## Searching crystals of space group I4/mmm for a target bulk modulus

This search goes through 9 crystals of space group I4/mmm looking for a bulk modulus of 47 GPa within 7 GPa. The bulk modulus of each candidate comes from a separate r2SCAN calculation in VASP. For reference, the candidates and their volumes per atom from earlier calculations are:

| candidate | volume per atom (Å³) |
|---|---|
| Ca4Bi2O | 26.6 |
| MoSi2 | 13.4 |
| WSi2 | 13.4 |
| HfAl3 | 16.8 |
| Cd | 22.3 |
| Cu2PbS2 | 17.9 |
| CrSi2 | 11.6 |
| Sc2AlN3 | 10.5 |
| NbAl5Ni2 | 13.8 |

Among crystals of space group I4/mmm, a larger volume per atom has mostly gone with a lower bulk modulus in earlier results, and the search uses this to choose candidates.

Our first calculation is for MoSi2, with a result of 219 GPa.

We need to come down, so we try Cd, whose volume per atom of 22.3 Å³ is larger. The calculation gives 52 GPa.

The result lies within the tolerance, which makes this crystal the answer.